The question is which pressure brings the lattice parameter c of InCu (R-3m) to 12.43 Å within 0.02 Å. It is answered by runs with PBE in GPAW 26.7.0. Results can be obtained at 0, 5, 10, 15 and 20 GPa only.

The first run, at 0 GPa, gives 12.64 Å. So far the value is too high. It is known that pressure usually shortens the lattice parameters. This points to 10 GPa as the next setting. The result is 12.43 Å. This matches the target of 12.43 Å within the tolerance. The search stops here.